Using SIESTA with LDA, 8 crystals of space group P4/nmm are screened one at a time for a maximum zone-centre phonon frequency without LO shift of 295 cm⁻¹, within 20 cm⁻¹.

The table below lists the bulk modulus of each candidate, taken from earlier calculations.

| candidate | bulk modulus (GPa) |
|---|---|
| KNaSe | 24.19 |
| NaCuSe | 54.41 |
| NaCuS | 67.70 |
| CsLiSe | 25.07 |
| LiInO2 | 118.16 |
| NaLiSe | 32.13 |
| WO3 | 213.26 |
| PbO | 33.18 |

Within crystals of space group P4/nmm, the bulk modulus and the maximum zone-centre phonon frequency without LO shift have tended to rise together: those with a higher bulk modulus mostly have a higher maximum zone-centre phonon frequency without LO shift. This informs the choice. First up is KNaSe, at 201 cm⁻¹. That is too low, so a crystal with a higher bulk modulus is next: NaCuSe, with a bulk modulus of 54.41 GPa. It gives 204 cm⁻¹. With the result too low, the search moves to LiInO2, whose bulk modulus is 118.16 GPa, a higher value. It yields 724 cm⁻¹. From the last two results, a linear estimate calls for a bulk modulus of roughly 65.57 GPa. Next is NaCuS, with 67.70 GPa, returning 285 cm⁻¹. That matches the target of 295 cm⁻¹, and the search ends after four runs.